## Finding a crystal with a wanted band gap among crystals that contain gallium

In this example, the question is which of 10 crystals that contain gallium has a band gap of 0.591 eV, within 0.040 eV. We calculate the band gap for one candidate at a time, using LDA in CP2K 2026.2.

The table below collects the mean nearest-neighbour distance for all candidates, known from earlier calculations.

| candidate | mean nearest-neighbour distance (Å) |
|---|---|
| Al3GaInP5 (R3m) | 2.360 |
| GaBSbP (P3m1) | 2.134 |
| AlGa2InAs4 (P-42m) | 2.465 |
| GaIn2BiP2 (P3m1) | 2.492 |
| GaInSbN (Pmm2) | 2.197 |
| Ga3Ge (C2/m) | 2.638 |
| Sc2GaInN4 (Fmmm) | 2.176 |
| AlGaAsP (P3m1) | 2.374 |
| Sc2GaN3 (P-3m1) | 2.168 |
| Ga5SbAs2P2 (Imm2) | 2.417 |

Since earlier results for crystals that contain gallium show that a larger mean nearest-neighbour distance mostly comes with a smaller band gap, the mean nearest-neighbour distance gives us a hint about where to look.

1. The first candidate is GaInSbN, and its band gap comes out as 0.000 eV.
2. That falls short, so the next candidate is GaBSbP, with a smaller mean nearest-neighbour distance of 2.134 Å. Its result is 0.609 eV.

Here we have found the crystal we wanted, after two runs.